# Setting the mean nearest-neighbour distance of ScVMo2 (P2/m) by adjusting the biaxial strain in the (010) plane

This page records a search for the biaxial strain in the (010) plane at which the mean nearest-neighbour distance of ScVMo2 (P2/m) comes to 2.6080 Å, with a tolerance of 0.0030 Å. All runs use PBEsol in the unnamed plane-wave code. Only the settings -1.5, 0, +1.5 and +3 % are available for runs.

A first calculation at +1.5 % yields 2.6269 Å. That is too high, and a single run does not show which way to go, so a second run is made at 0 %. It gives 2.6466 Å. A straight line through the last two runs reaches the target at about +2.9 %. The nearest available setting is +3 %, which gives 2.6060 Å. This meets the target of 2.6080 Å within the tolerance, so no further runs are needed.